## Finding the share of Ba replaced by Sr that gives Ba6GaBiO2 (P4/mmm) a chosen density of states near the Fermi level

We vary the share of Ba replaced by Sr for Ba6GaBiO2 (P4/mmm). The goal is a density of states near the Fermi level of 0.38 states/eV per atom, within 0.01 states/eV per atom. The calculations use r2SCAN in the unnamed plane-wave code. Only a fixed set of settings is available. These are 0, 16.7, 50 and 83.3 %.

We start at 83.3 %. The result is 0.18 states/eV per atom. The first run was made at an extreme setting. Its result was too low. That leaves only the settings on one side. The next choice is 50 %, which gives 0.23 states/eV per atom. The step went in the right direction. It was not large enough. At 0 % we get 0.38 states/eV per atom. The value lies within the tolerance. We stop after three runs.